The volume per atom of Zn2TeS (R3m) is to be brought to 23.894 Å³, with a tolerance of 0.050 Å³, by varying the biaxial strain in the (0001) plane. All values are obtained from PBE+D3(BJ) calculations in GPAW. The settings at which a calculation may be performed are restricted to 0, +0.75, +1.5 and +2.25 %.

At +0.75 %, the calculation yields 23.792 Å³.

It is known that stretching a crystal usually gives it more volume. With the current value too low, the setting is therefore moved to +1.5 %, and 24.037 Å³ is obtained. The target of 23.894 Å³ cannot be met with the available settings. It falls between the results for the adjacent settings +0.75 % and +1.5 %, neither of which is close enough. The setting +0.75 % is the nearest, with 23.792 Å³. By straight-line interpolation, the target would be reached at about +1.06 %.